**Tuning the lattice parameter c of ZrHfPb2O6 (P4/mmm) by pressure**

Calculations (PET-OMat-S, UPET) are used to find at which pressure the lattice parameter c of ZrHfPb2O6 (P4/mmm) equals 8.223 Å, to within 0.010 Å. Calculations can be carried out at 0, 4, 8 and 16 GPa and at no other settings.

Run 1, at 0 GPa: 8.341 Å.

Result so far: too high. It is known that pressure usually shortens the lattice parameters. Accordingly, 8 GPa was run next and gave 8.217 Å.

This meets the target of 8.223 Å within the tolerance. No further runs were made.

For exactly 8.223 Å, interpolation between runs gives about 7.61 GPa.